**Control of the density of ZrTiSi2 (P2_1/m) by biaxial strain in the (010) plane**

We determine, with MACE-MPA-0 in MACE, the biaxial strain in the (010) plane at which ZrTiSi2 (P2_1/m) attains a density of 4.968 g/cm³ to within 0.005 g/cm³. Calculations are available only at -0.5, 0, +0.5 and +1 %.

We begin at +0.5 % and obtain 4.932 g/cm³. With the value too low, the next step follows from physics: stretching a crystal usually lowers its density. Hence -0.5 %, giving 4.998 g/cm³. The linear estimate is about -0.05 %. Its nearest available setting, 0 %, returns 4.965 g/cm³. This is within tolerance, and the search ends.